Finding a crystal of the required longitudinal speed of sound among crystals that contain aluminium

This search goes through 13 crystals that contain aluminium one at a time, calculating the longitudinal speed of sound with PET-MAD-S 1.6 in UPET, until one reaches 3.0 km/s within 0.1 km/s. For each candidate, the mean nearest-neighbour distance from previous calculations is listed below.

| candidate | mean nearest-neighbour distance (Å) |
|---|---|
| Al2CuAg2 (Immm) | 2.648 |
| Al2Sn (CdI2 type) | 2.876 |
| NaAlTe2 (I-42d) | 2.745 |
| AlIn2AsN2 (Cm) | 2.127 |
| AlIn5P6 (P3m1) | 2.505 |
| ScAlN2 (R-3m) | 2.106 |
| Al2Ga4As3P3 (P1) | 2.389 |
| AlWBi (I4mm) | 2.775 |
| Al2GaAu3Te6 (Cm) | 2.637 |
| Al4RuOs (Pmc2_1) | 2.579 |
| AlCuSeS (R3m) | 2.266 |
| AlGa2InBi2As2 (Pm) | 2.552 |
| YAl3In4N8 (Cm) | 1.996 |

For crystals that contain aluminium, earlier data show a lower longitudinal speed of sound mostly accompanying a larger mean nearest-neighbour distance. That trend informs which candidate comes next.

The calculation for AlIn2AsN2, the first candidate, gives 5.4 km/s. Since that is too high, AlIn5P6 is run next for its larger mean nearest-neighbour distance (2.505 Å). It gives 5.0 km/s. Too high. Moving to a larger mean nearest-neighbour distance, we try NaAlTe2 (2.745 Å), which gives 3.0 km/s. This crystal is the one sought, and the search ends.